# The share of S replaced by Te at which Cu3SbS4 (I-42m) reaches the volume per atom I was after

Using PBEsol in VASP 6.6.1, I looked for the share of S replaced by Te at which the volume per atom of Cu3SbS4 (I-42m) equals 20.79 Å³ to within 0.40 Å³. The settings available to me were limited to 0, 25, 50, 75 and 100 %.

I began with 75 %, which gives 24.95 Å³.
Since the value is too high and one run cannot show the direction, I added a run at 100 %. It gives 27.23 Å³.
Fitting a straight line to the last two runs points to about 29 %. The nearest setting, 25 %, gives 20.86 Å³.
That result lies within the tolerance, so three runs were all it took.